**Looking for a target shear modulus among crystals of two elements**

Using SevenNet-0 in SevenNet, we calculate the shear modulus of 13 crystals of two elements one by one until one comes within 2 GPa of 53 GPa. We start from the mean nearest-neighbour distance of the candidates, which earlier calculations have already provided.

| candidate | structure | mean nearest-neighbour distance (Å) |
|---|---|---|
| GeSn | zinc blende | 2.6910 |
| Ir3Ru7 | P-6m2 | 2.6842 |
| LaAs | rock salt | 3.0899 |
| GaAs | NiAs type | 2.7066 |
| HfGe | rock salt | 2.7151 |
| Sr3Bi4 | Fdd2 | 3.3116 |
| GeO2 | P3_221 | 1.7644 |
| GeO2 | P4_2/mnm | 1.9002 |
| Ta6Nb | R-3 | 2.8673 |
| CaSe | rock salt | 2.9819 |
| Ni4N | R-3m | 2.1440 |
| Li5Al4 | P-3m1 | 2.7360 |
| CoCu7 | P-6m2 | 2.3688 |

In earlier results for crystals of two elements, the crystals with a lower shear modulus were mostly the ones with a larger mean nearest-neighbour distance, so we use the mean nearest-neighbour distance to guide the search. First up is Li5Al4, with a shear modulus of 16 GPa. That is too low. The next candidate, CoCu7, has a smaller mean nearest-neighbour distance (2.3688 Å) and gives 29 GPa. To bring the value up, we choose a crystal with a smaller mean nearest-neighbour distance, namely GeO2 (P4_2/mnm) (1.9002 Å). The result is 115 GPa. From the last two results, a straight line suggests a mean nearest-neighbour distance of about 2.2380 Å. Among the remaining crystals, Ni4N with 2.1440 Å is closest. It gives 54 GPa. This crystal meets the target of 53 GPa within the tolerance, and the search ends.